# Crystals that contain antimony: selection of a crystal with a given bulk modulus

This search concerns 11 crystals that contain antimony, of which one with a bulk modulus within 0.60 GPa of 53.85 GPa is to be found. Each candidate is evaluated separately in VASP with PBE.

Earlier calculations provide the volume per atom for every candidate, as shown below.

```
candidate,structure,volume per atom (Å³)
MoSb,WC type,19.97
In4BiSb3,P-4m2,37.46
SiSb2O7,P6_3/m,15.17
Ga4Sb2AsP,P-4m2,26.00
GaIn2Sb3,Imm2,34.25
Al3GaSb4,P-43m,30.20
Al2In3Sb3As2,Imm2,31.09
Al4Sb3As,P3m1,28.53
Mg6SbAs3,Cm,22.97
Ga2InBSb4,P3m1,28.46
GaAlSb2,C2/m,23.88
```

In earlier results for crystals that contain antimony, the volume per atom and the bulk modulus mostly move in opposite directions: a larger volume per atom goes with a lower bulk modulus. This trend is used in selecting the next candidate.

Starting with Al4Sb3As, a value of 52.25 GPa was obtained. As the last result is too low, Ga2InBSb4, with a smaller volume per atom (28.46 Å³), was calculated next and gave 46.54 GPa. Contrary to expectation, Ga2InBSb4 gave a result further from the target, so the volume per atom cannot serve as the sole guide. Further candidates are considered. To bring the value up, the next pick had a smaller volume per atom. It was Ga4Sb2AsP, whose volume per atom was 26.00 Å³, and the result was 54.04 GPa. With this result inside the tolerance, the search among the crystals was concluded after three runs.